We seek the strain along [11-20] under uniaxial stress that brings the isotopically pure lattice thermal conductivity at 300 K of AlCuO2 (R-3m) to 64 W/(m K). The tolerance is 1 W/(m K). Calculations use PBEsol in VASP 6.6.1. Calculations are available only at -0.75, 0, +0.75 and +1.5 %.

A first run at 0 % yields 62 W/(m K).
This falls short of the target. A single run gives no direction. At +1.5 %, the result is 57 W/(m K).
A linear estimate from the last two runs gives about -0.60 %. We run at -0.75 %, the closest setting, and obtain 65 W/(m K).
This is within the tolerance of the target, so the search stops.